The target is a maximum zone-centre phonon frequency without LO shift of 987.0 cm⁻¹ ± 30.0 cm⁻¹. Among 14 crystals that contain lithium, candidates are calculated one by one using PET-OMat-S (UPET). From earlier calculations, the candidates have the following volumes per atom:

```
candidate          volume per atom (Å³)
Li2AlAg (F-43m)                    15.7
LiAg2 (CdI2 type)                  16.9
Li6CoAs2 (P-62m)                   14.8
Li2InCu (Heusler)                  15.6
Li4SiGeTe6 (Cm)                    30.8
LiBr (wurtzite)                    25.6
Li2AuSn (F-43m)                    17.4
LiNi2Ag3H4 (Amm2)                  10.3
Li3Hg (Fm-3m)                      17.4
Li2NbVO6 (Fm-3m)                   11.5
Li2CdPd (Heusler)                  15.4
Li3BiO4 (I-42m)                    12.5
Li2BiSbO6 (P4/m)                   12.5
LiSiBO4 (I-4)                       9.7
```

For crystals that contain lithium, a lower maximum zone-centre phonon frequency without LO shift is mostly found together with a larger volume per atom, according to earlier results. Candidates are chosen accordingly. Initial candidate: Li2BiSbO6, with 752.6 cm⁻¹. The last value lies below the target. Moving to a smaller volume per atom, LiSiBO4 (9.7 Å³) is calculated, and 971.0 cm⁻¹ is obtained. This crystal meets the criterion. The search ends after two runs.